Which biaxial strain in the (0001) plane gives Mo4Se5S3 (P3m1) a band gap of 0.425 eV, within 0.005 eV? We answer this with LDA calculations in Quantum ESPRESSO 7.5. The structures come from an earlier relaxation with PBE+D3(BJ). The answer has to come from a fixed set of settings, because runs are possible only at -1.6, -0.8, 0, +0.8 and +1.6 %.

The first run, at 0 %, gives 0.381 eV. Too low. With only one run we lack a direction, so we calculate at +1.6 % and find 0.322 eV. The value drifts the wrong way, so we switch to the other side with −0.8 % and obtain 0.404 eV. We fit a straight line to the last two runs and read off about −1.41 %. The run at −1.6 %, nearest to that, gives 0.424 eV. This result meets the target within the tolerance, and the search ends.